# Screening crystals that contain yttrium for a given effective hole mass

The aim is to find, among 12 crystals that contain yttrium, one whose effective hole mass equals 0.84 mₑ within 0.04 mₑ. Candidates are calculated one at a time with PBE, using the unnamed plane-wave code. Earlier calculations give the minimum direct gap for every candidate, as listed in the following table.

| candidate | minimum direct gap (eV) |
|---|---|
| YGaO3 (R-3c) | 3.8 |
| YSc2N3 (Cmcm) | 0.5 |
| La2YSc3O9 (P4/mmm) | 2.6 |
| Y2ScGaN4 (R-3m) | 1.5 |
| Y2ScInN4 (I4/mmm) | 0.5 |
| YSc2Al2N5 (R3m) | 1.3 |
| YScAl2O6 (Imm2) | 3.8 |
| YPS4 (I-4) | 2.0 |
| LuYAl2O6 (Imm2) | 4.5 |
| LiYZr2O6 (Amm2) | 3.9 |
| LuYAl2O6 (P-3m1) | 3.8 |
| La2YAl3O9 (P-3m1) | 3.5 |

For crystals that contain yttrium, earlier results indicate that the effective hole mass is mostly larger where the minimum direct gap is larger. This trend guides the search.

1. For YGaO3, the first candidate, the effective hole mass comes out as 1.20 mₑ.
2. The value is too high. We therefore turn to La2YSc3O9, whose minimum direct gap is smaller at 2.6 eV, and obtain 0.73 mₑ.
3. Being below the target, the result calls for a larger minimum direct gap. The next candidate, La2YAl3O9 at 3.5 eV, gives 0.86 mₑ.

This crystal is therefore the one sought, found after three runs.